Among 10 crystals of space group P-3m1, we look for one whose formation energy equals −1.055 eV/atom to within 0.050 eV/atom. The formation energy is calculated with rev-vdW-DF2 in VASP 6.6.1, one candidate after another. Earlier calculations provide the volume per atom for each of the candidates, and we collect these values in the table that follows.

```
candidate    volume per atom (Å³)
Mg2In2Te2O3                18.527
In2Ge2S5                   21.440
ReWS4                      17.762
Sc2CdSnO6                  13.128
MoTeSe                     22.871
In2GeBi2Te7                31.951
Ge2Bi2Se5                  26.112
ZrPdTe4                    27.524
SnBi4Te7                   34.302
MoSn2Se4S2                 23.052
```

For crystals of space group P-3m1, earlier results suggest that the volume per atom and the formation energy tend to rise together: a larger volume per atom mostly comes with a higher formation energy. This helps us choose among the candidates.

The first candidate is SnBi4Te7, and the calculation gives a formation energy of −0.244 eV/atom.

This is too high, so a crystal with a smaller volume per atom is chosen next: ZrPdTe4, with a volume per atom of 27.524 Å³. It gives −0.584 eV/atom.

A straight line through the last two results puts the target at a volume per atom of about 18.134 Å³. Of the crystals left, ReWS4 comes nearest, with 17.762 Å³, and it gives −0.675 eV/atom.

As the last result is too high, we pick Sc2CdSnO6, whose volume per atom of 13.128 Å³ is smaller, and find −2.483 eV/atom.

At this point the search can go no further. The rule we have followed, together with what the calculations have shown, puts the volume per atom of the wanted crystal somewhere between 13.128 Å³ and 17.762 Å³, yet none of the remaining candidates lies there. Of everything computed in the four runs, the value for ReWS4 came closest, at −0.675 eV/atom.